Target minimum direct gap among crystals of space group P3m1

We want to find, among 14 crystals of space group P3m1, one with a minimum direct gap of 1.57 eV, give or take 0.08 eV. Candidates are calculated one after another with LDA in ABINIT 10.8.3. Before these calculations, all structures had been relaxed using PBE. We already have the mean atomic mass for all the candidates. It is given in the table below.

\begin{tabular}{lr}
\hline
candidate & mean atomic mass (u) \\
\hline
AlIn2P3 & 58.26 \\
Al3Ga2BN6 & 26.27 \\
AlGa2AsP2 & 50.55 \\
SiC & 20.05 \\
ZrSiC2 & 35.83 \\
Al3InP4 & 39.96 \\
SiC7 & 14.02 \\
TiSiC2 & 24.99 \\
Al2GaInN4 & 36.82 \\
GaAlN2 & 31.18 \\
ScInN2 & 46.95 \\
YScAlN3 & 33.81 \\
LiYSeO & 47.70 \\
LiYTeO & 59.86 \\
\hline
\end{tabular}

In earlier work on crystals of space group P3m1, the minimum direct gap has generally been smaller where the mean atomic mass is higher, so we pick candidates with that in mind. A first calculation, for AlIn2P3, yields a minimum direct gap of 0.85 eV. The value falls short of the target, which points to a lower mean atomic mass. The next candidate is LiYSeO, with 47.70 u, giving 1.58 eV. This is the crystal we were looking for, so the search ends here.